Finding a target surface energy among films that contain germanium

To find a crystal with a surface energy of 2.138 J/m², within 0.050 J/m², candidates from a set of 12 films that contain germanium are calculated one by one. The calculations use SevenNet-l3i5+D3(BJ) in SevenNet 0.13.0. Earlier calculations give the mean nearest-neighbour distance for every candidate, as shown in the following table.

| candidate | crystal structure | film | mean nearest-neighbour distance (Å) |
|---|---|---|---|
| GeO2(110) | rutile | 9.5 Å | 1.863 |
| Ge3N4(0001) | P6_3/m | 7.7 Å | 1.806 |
| SiGeN2O(010) | Cm | 6.0 Å | 1.689 |
| ZnGeN2(010) | Pna2_1 | 9.6 Å | 1.872 |
| GeSnO4(100) | P-42_1m | 9.3 Å | 1.913 |
| Ti2GeSnO8(001) | Immm | 9.8 Å | 1.900 |
| CsGeCl3(11-20) | R3m | 3.9 Å | 2.616 |
| HfGeO4(001) | I4_1/a | 5.3 Å | 1.843 |
| LaTaSiGeO8(100) | I-4m2 | 10.4 Å | 1.786 |
| SiGeO4(001) | P2_1/c | 9.4 Å | 1.733 |
| MgGeO3(100) | C2/m | 16.0 Å | 1.873 |
| MgGeN2(11-20) | P3m1 | 8.0 Å | 1.871 |

Within films that contain germanium, previous results show an opposite trend between the two properties: as the mean nearest-neighbour distance increases, the surface energy mostly decreases. The next candidate is chosen with this in mind.

MgGeO3(100) is calculated first, with a result of 1.022 J/m². Too low, so the next choice is SiGeN2O(010), whose mean nearest-neighbour distance is smaller (1.689 Å). The result is 2.147 J/m². This crystal meets the target of 2.138 J/m², which ends the search.